### Searching crystals of four elements for a target volume per atom

The question here is which of 10 crystals of four elements has a volume per atom of 23.7 Å³, to within 0.5 Å³. We calculate the volume per atom for one candidate at a time with LDA in CP2K. We already have the mean atomic mass for all the candidates. It is given in the table below.

| candidate | structure | mean atomic mass (u) |
|---|---|---|
| Ga3InSe3S | P3m1 | 74.12 |
| CaGeSnO5 | C2/c | 38.93 |
| Al2GaIn2N5 | R3m | 42.34 |
| ZnNiAs2Te2 | Pmn2_1 | 88.19 |
| Mo2TeSe2S | R3m | 84.92 |
| ZrTiSe2S2 | P-3m1 | 60.19 |
| Zr2TiPb3O9 | Cmmm | 66.39 |
| GaInGe2Se5 | P3m1 | 80.52 |
| Al2CuSnS5 | P3m1 | 44.06 |
| KLaTiO4 | P4/nmm | 41.41 |

The choice is guided by earlier results for crystals of four elements, in which candidates with a higher mean atomic mass mostly have a larger volume per atom. For KLaTiO4, the first candidate, the calculated volume per atom is 13.5 Å³. This is below the target, so we move to a crystal with a higher mean atomic mass, namely Mo2TeSe2S (84.92 u), which gives 20.1 Å³. The result is too low. Choosing a higher mean atomic mass, we take ZnNiAs2Te2, whose mean atomic mass is 88.19 u, and get 24.0 Å³. This is the crystal we were looking for, so the search ends here.